The aim is to find the thickness of a hydrogen-capped film with (111) faces at which Si (diamond) has a minimum direct gap of 1.60 eV, within 0.01 eV. Each run is a PBEsol calculation in VASP. The structures used here come from an earlier relaxation with PBE. The choice of setting is restricted to 9.5, 12.6, 15.8 and 18.9 Å.

The first run, at 15.8 Å, gives 1.54 eV. The value is too low, and a single point gives no direction. A second run at 9.5 Å gives 1.69 eV. Since the results at 9.5 Å and 15.8 Å bracket the target, a run at 12.6 Å, between them, comes next. It yields 1.60 eV. That meets the target of 1.60 eV. Search complete.